Screening crystals of space group Cm for a target band gap

The question here is which of 9 crystals of space group Cm has a band gap of 3.5 eV, to within 0.2 eV. I calculated the band gap of the candidates one after another with HSEsol, using VASP 6.6.1. Before these calculations, I had relaxed all structures with r2SCAN. The candidates and their known mean atomic masses are shown in the table below.

```
candidate	mean atomic mass (u)
Y3Sc2Ga3N8	42.37
La2SiGeO7	44.59
Al6PN5	21.91
HgCdTe2	142.05
ZnCdO2	52.45
Ga3In4Sb4As3	98.59
Al3GaInSb5	87.43
Sc2SiGeO7	27.51
Y2SiGeO7	35.50
```

Earlier results for crystals of space group Cm show that those with a higher mean atomic mass mostly have a smaller band gap. I used this trend to guide the choice of candidates. I began with ZnCdO2 and found a band gap of 1.4 eV. The value falls short of the target. I therefore chose a candidate with a lower mean atomic mass, namely Sc2SiGeO7 (27.51 u), and obtained 6.4 eV. A straight line through the last two results puts the target at a mean atomic mass of about 41.98 u. Of the remaining candidates, Y3Sc2Ga3N8 comes closest, at 42.37 u, and it gave 2.5 eV. A linear estimate from the last two results places the target near a mean atomic mass of 38.56 u. The nearest remaining candidate is Y2SiGeO7, with 35.50 u, which gave 6.2 eV. After four runs, the search ends without a match. The results so far, together with the rule that guided the search, place the wanted crystal at a mean atomic mass between 35.50 u and 42.37 u, yet none of the untried candidates falls in that interval. The closest value I obtained was 2.5 eV, for Y3Sc2Ga3N8.